## Finding the biaxial strain in the (100) plane that gives Sc2Se3 (Pnma) a chosen density

The question is at which biaxial strain in the (100) plane the density of Sc2Se3 (Pnma) reaches 4.97 g/cm³. A tolerance of 0.01 g/cm³ is allowed. Calculations with r2SCAN in VASP 6.6.1 answer it. The available settings are -2, -1, 0, +1 and +2 %. No others can be used.

The first run is at 0 %. It gives 5.09 g/cm³.

The value so far is too high. We know that stretching a crystal usually lowers its density. The next setting is therefore +2 %. It gives 4.97 g/cm³. This is close enough. The search is complete after two runs.